### Target effective electron mass among crystals that contain vanadium

Here I try to find, out of 8 crystals that contain vanadium, one whose effective electron mass is 2.26 mₑ within 0.07 mₑ. Each candidate is calculated separately with r2SCAN+rVV10 in the unnamed plane-wave code.

The band gap of each candidate is known from earlier calculations and is listed below.

| candidate | structure | band gap (eV) |
|---|---|---|
| V2O5 | Pmmn | 2.050 |
| MgVO3 | Cmcm | 1.805 |
| V2MoO8 | Cm | 1.307 |
| RbVCrO6 | Imma | 0.786 |
| Na3V6N11 | P4bm | 1.028 |
| Sc2TaVO8 | I-4 | 2.797 |
| V2MnCdO7 | C2 | 1.033 |
| Ca2ScVO6 | I4/m | 1.952 |

My choice was guided by earlier results for crystals that contain vanadium. In these, a larger band gap mostly comes with a larger effective electron mass.

1. Starting with RbVCrO6, I obtain an effective electron mass of 0.49 mₑ.
2. The result is too low. I move to a larger band gap and try V2O5 (2.050 eV), which gives 2.68 mₑ.
3. A linear estimate from the last two results points to a band gap near 1.808 eV. The closest remaining candidate is MgVO3, at 1.805 eV, which gives 2.29 mₑ.

So this crystal is the one I was looking for, found after three runs.